# The share of Sn replaced by Ge that gives Sn2O3 (R-3) a chosen reflectance at 589 nm

For Sn2O3 (R-3), the aim is to locate the share of Sn replaced by Ge at which the reflectance at 589 nm equals 12.02 % within 0.10 %. The runs below were done with r2SCAN+rVV10 (shifted to the HSE06 gap) in VASP. For this question the available runs cover 0, 25, 50, 75 and 100 % only.

The first run, at 100 %, gives 11.60 %.

The opening run sat at the end of the available range and fell short of the target. Only one direction is left to try, so 75 % follows, with a result of 12.05 %. This result lies within the tolerance, and the search ends.